### On the strain along [0001] under uniaxial stress at which Si5Ge3SnC3 (P3m1) attains a set volume per atom

At which strain along [0001] under uniaxial stress does the volume per atom of Si5Ge3SnC3 (P3m1) come to 16.345 Å³, within 0.008 Å³? Calculations with PET-MAD-S 1.6, run in UPET 0.3.1, are used to answer this. Only the settings -1, -0.5, 0, +0.5 and +1 % can be used for runs.

First, 0 % is tried, giving 16.306 Å³. The value so far is too low. Since stretching a crystal usually gives it more volume, +1 % was run next. It gave 16.390 Å³.

A straight line through the last two runs reaches the target at about +0.46 %. The nearest available setting, +0.5 %, gives 16.348 Å³. This is within the tolerance of the target, and the search ends.